## Searching crystals of space group P3m1 for a wanted band gap

This entry records a search among 8 crystals of space group P3m1 for a band gap of 0.909 eV, within 0.040 eV. I run LDA in FLEUR for one candidate at a time. Before these calculations I relaxed the structures with PBEsol.

Below are the candidates with their known mean atomic mass.

| candidate | mean atomic mass (u) |
|---|---|
| Hf2Ta | 179 |
| Al2GaAs3 | 58 |
| CdHg2Se3 | 125 |
| MgZnCd2Te4 | 103 |
| Zn3BeTe4 | 89 |
| In2AuP3 | 87 |
| B2AsP | 32 |
| Fe2Co5Pt3 | 99 |

Earlier results for crystals of space group P3m1 show that those with a higher mean atomic mass mostly have a smaller band gap. I use this to guide the choice.

My first calculation is for B2AsP. The result is 0.950 eV. That is too high, so I take a crystal with a higher mean atomic mass: Al2GaAs3, with 58 u. It gives 0.928 eV. This crystal meets the target within the tolerance, and I stopped after two runs.